Our aim is a crystal with a maximum zone-centre phonon frequency without LO shift of 1099 cm⁻¹, within 20 cm⁻¹, among 9 crystals that contain sodium. We calculate candidates one after the other with PBEsol in Quantum ESPRESSO 7.5.

Earlier calculations give the volume per atom for each candidate, as the table lists.

```
candidate     structure  volume per atom (Å³)
Na2S       antifluorite                22.955
NaO3F             P2_13                12.148
Na4Br3Cl          Pm-3m                25.180
Ba2NaClO6         Fm-3m                12.921
Na2ScInF6         Fm-3m                17.942
Na3BrCl2         I4/mmm                23.495
NaNbO3             Amm2                12.388
NaNbS3              R3c                20.993
Na2HCl             R-3m                18.344
```

For crystals that contain sodium, earlier results show that the maximum zone-centre phonon frequency without LO shift mostly falls as the volume per atom rises, with a larger volume per atom giving a lower maximum zone-centre phonon frequency without LO shift. This steers the search.

1. First we calculate Na3BrCl2 and obtain 181 cm⁻¹.
2. To bring the value up, we take NaO3F, a crystal with a smaller volume per atom of 12.148 Å³. The result is 1098 cm⁻¹.

The result for NaO3F, 1098 cm⁻¹, meets the target of 1099 cm⁻¹, so we stop here.